Which of 9 sheets that contain antimony has a minimum direct gap of 0.537 eV, within 0.040 eV? Candidates were calculated one at a time using rev-vdW-DF2 in CP2K 2026.2.

Earlier calculations had given the following values of mean nearest-neighbour distance for the candidates.

```
candidate	form	mean nearest-neighbour distance (Å)
GeBiSbTe4	2 layers	3.0585
SnSb2Te4	single layer	3.1045
NbSbC2	single layer	2.1134
BiSbSe3	3 layers	2.9090
BiSbAs2Te3Se3	single layer	2.8007
VSbC2	single layer	2.0162
BiSbTe3	2 layers	3.1126
GeBiSbSe4	single layer	2.7851
AlCuSb4Te8	single layer	2.9114
```

Earlier results for sheets that contain antimony showed that those with a larger mean nearest-neighbour distance mostly had a smaller minimum direct gap. This trend was used to choose the next candidate.

Run one was done for NbSbC2 and gave 1.685 eV. Since the value exceeded the target, BiSbTe3 was chosen for its larger mean nearest-neighbour distance of 3.1126 Å. The result was 0.515 eV. This crystal matched the requirement, and the search ended after two runs.